This brief seeks the biaxial strain in the (0001) plane that brings the density of Ru6SiGe2 (P-6) to 10.49 g/cm³ within 0.01 g/cm³, using LDA in SIESTA. The choice of setting is confined to -1, -0.5, 0, +0.5 and +1 %.

Starting at −1 % gives 10.61 g/cm³. Because stretching a crystal usually lowers its density, a value that is too high points towards 0 %. That setting yields 10.49 g/cm³. The search ends at 0 %: 10.49 g/cm³, within tolerance, after two runs.